The search looks among 12 crystals that contain copper for one with a Debye temperature of 200 K ± 4 K. Candidates are calculated one by one with EAM in LAMMPS 22 Jul 2025.

Values of volume per atom from earlier calculations are available for all candidates and are shown in the following table.

\begin{tabular}{lrr}
\hline
candidate & structure & volume per atom (Å³) \\
\hline
Ti2Al2Cu & R3m & 16.4 \\
Co10NiCu & P3m1 & 11.2 \\
Co3Cu5 & P2/m & 11.5 \\
Ni2CuAu5 & P2/m & 15.1 \\
Ni2Cu5 & C2/m & 11.7 \\
TaAl10Cu & R-3 & 16.4 \\
Co7Cu & P4/mmm & 11.2 \\
Fe5Cu3 & I4/mmm & 12.0 \\
CoCuPd & P-3m1 & 12.8 \\
Co2CuPt & P2/m & 11.9 \\
Zr2FeCu3 & R-3m & 14.0 \\
Co2Cu & I4/mmm & 11.4 \\
\hline
\end{tabular}

For crystals that contain copper, earlier results indicate that the Debye temperature is mostly lower where the volume per atom is larger. The choice of candidates follows this trend. The first candidate is Co2CuPt, with a Debye temperature of 297 K. Since the value is above the target, the next candidate has a larger volume per atom: Ni2CuAu5 at 15.1 Å³, giving 203 K. This is the crystal the search was looking for.